The question is at which strain along [0001] under uniaxial stress the mean nearest-neighbour distance of Li3N (P6/mmm) reaches 2.0024 Å, within 0.0009 Å. I approached it with PET-MAD-S 1.6 calculations in UPET. Runs are possible at -1, -0.5, 0, +0.5 and +1 % and at no other settings.

At +0.5 %, the calculation gives 2.0117 Å.

At this point the result is too high. It is known that stretching a crystal usually moves its atoms apart, so the search moves to -0.5 %. This gives 2.0029 Å. The result is within the tolerance, which ends the search after two runs.